Using PBE+D3 in SIESTA, we calculate the electron affinity of one candidate at a time, looking among 10 films with (010) faces for one that gives 4.12 eV within 0.04 eV. The structures used here were relaxed beforehand with PBE, another method. From earlier calculations, we already know the band gap of each candidate. They are listed here.

| candidate | crystal structure | film | band gap (eV) |
|---|---|---|---|
| Cd3TeSeS(010) | Imm2 | 8.8 Å | 1.333 |
| Al2AsP(010) | Cm | 7.9 Å | 1.284 |
| AlGa3S6(010) | Cm | 3.7 Å | 1.384 |
| GaAlN2(010) | Cm | 6.3 Å | 2.269 |
| Mg4CdO5(010) | Immm | 6.6 Å | 2.186 |
| Ca2PbO4(010) | Pbam | 14.9 Å | 1.505 |
| ZnCdHgS3(010) | Cm | 6.1 Å | 1.827 |
| AlInO3(010) | Cc | 6.1 Å | 2.017 |
| Zn2Cd3TeSe4(010) | Cm | 4.3 Å | 2.326 |
| Au2S3(010) | Fdd2 | 10.8 Å | 0.217 |

For films with (010) faces, earlier results suggest that a larger band gap usually goes with a smaller electron affinity. This helps us decide which candidate to try. Starting with GaAlN2(010), we get an electron affinity of 3.50 eV. We are below the target, so we go to Ca2PbO4(010), whose band gap of 1.505 eV is smaller. This gives 3.41 eV. For Ca2PbO4(010) the value went the wrong way, which the rule of thumb did not predict. This shows the band gap is only part of the story, and the search continues. To bring the value up toward the target, we try Al2AsP(010), with a smaller band gap of 1.284 eV. The result is 4.11 eV. This is within the tolerance of the target, so this crystal is the one we were looking for.